Screening films with (001) faces for a given ionisation energy

Among 16 films with (001) faces, one is sought whose ionisation energy equals 6.057 eV within 0.200 eV. Each candidate is calculated in turn with PBE in GPAW. Structural relaxation was done separately, with r2SCAN, before the properties were calculated. Values of the band gap for the candidates are known from earlier calculations and are collected below.

```
candidate	crystal structure	film	band gap (eV)
InCl(001)	Cmcm	13.4 Å	1.759
InAs(001)	Pa-3	3.7 Å	1.721
YVO4(001)	I4_1/a	11.1 Å	2.616
NaH(001)	rock salt	21.5 Å	3.349
Ag4WO4(001)	I4/mmm	9.7 Å	1.413
ZrGeO4(001)	I4_1/a	10.5 Å	3.877
TaNO(001)	P2_1/c	7.7 Å	1.858
AuTeI(001)	P2_1/c	7.1 Å	1.238
MgF2(001)	Pa-3	9.9 Å	5.727
MgSe(001)	rock salt	16.3 Å	1.908
CsI3(001)	Pnma	10.1 Å	1.924
SnSe(001)	rock salt	6.0 Å	0.956
NaIO4(001)	I4_1/a	14.7 Å	2.409
ZnS(001)	P4_2/mnm	15.2 Å	2.399
MgS(001)	rock salt	10.4 Å	2.962
SiGeO4(001)	C2	19.0 Å	3.171
```

For films with (001) faces, earlier results show a general trend: where the band gap is larger, the ionisation energy is mostly higher. This trend guides the choice.

The first calculation is made for SiGeO4(001) and yields 8.050 eV. Since the result is above the target, a crystal with a smaller band gap is chosen next. This is Ag4WO4(001), whose band gap is 1.413 eV, and its result is 5.233 eV. A straight line through the last two results places the target at a band gap of about 1.927 eV. Of the remaining candidates, CsI3(001) comes nearest, with 1.924 eV, and it gives 5.908 eV. This is close enough to the target of 6.057 eV, and the search among the crystals ends here.